At what biaxial strain in the (001) plane does Y2ZrO5 (C2/c) reach a density of 4.96 g/cm³, within 0.01 g/cm³? To find out, I run calculations with PBE in SIESTA 5.4.2. The calculations can be set up at 0, +0.75, +1.5 and +2.25 %, and at no other settings.

Starting at 0 %, the calculation gives 4.99 g/cm³.
So far the result is too high. It is known that stretching a crystal usually lowers its density. That points to +1.5 % as the next setting, and it gives 4.92 g/cm³.
Linearly, the last two runs point to about +0.64 %. The run at +0.75 %, as close as the settings allow, gives 4.96 g/cm³.
That is close enough to the target of 4.96 g/cm³, and the search stops after three runs.